# Locating a target mean nearest-neighbour distance within crystals that contain oxygen

The mean nearest-neighbour distance of 12 crystals that contain oxygen is computed candidate by candidate at the r2SCAN+D3(BJ) level in the unnamed code until a value of 2.33 Å within 0.02 Å is obtained.

The candidates are listed below together with their known mean atomic masses.

```
candidate    structure  mean atomic mass (u)
BaPIO2            Cmcm                 65.44
Mg2V2O7           C2/m                 23.86
Nb2SO3              Pm                 44.31
Zr3HfO8           Pmm2                 48.35
Ba2YSbO6         Fm-3m                 58.13
BiBrO             Pnma                101.63
Zn2SiO4           Pbam                 31.83
ZrO2              R-3m                 41.07
TiO2          I4_1/amd                 26.62
NaTi2HO5            Cm                 22.19
ZnGaIn3CdO8        R3m                 51.43
SnO               Cmce                 67.35
```

In previous results for crystals that contain oxygen, the mean atomic mass and the mean nearest-neighbour distance tend to rise together, so a higher mean atomic mass is taken to indicate a larger mean nearest-neighbour distance when candidates are selected.

The first candidate, ZrO2, yields a mean nearest-neighbour distance of 2.11 Å. The result lies below the target, and the next candidate is therefore BaPIO2, whose mean atomic mass is higher at 65.44 u. A value of 2.33 Å is obtained. With this value, the target of 2.33 Å is reached, and this crystal was taken as the answer after two runs.